At what biaxial strain in the (010) plane does the band gap of Al2GaInO6 (Cm) reach 2.70 eV, within 0.03 eV? Calculations with PBEsol in Quantum ESPRESSO answer this question. The settings open to calculation are 0, +1.5, +3 and +4.5 %.

The first run, at +4.5 %, gives 2.15 eV.

The opening run sat at one end of the range of settings. Its value is too low. This leaves only the settings on one side. The search continues with +1.5 %, which yields 2.51 eV.

A straight line through the last two runs reaches the target at about −0.1 %. The nearest available setting is 0 %, and it gives 2.68 eV.

With this result the target is met within the tolerance. In total the search took three runs.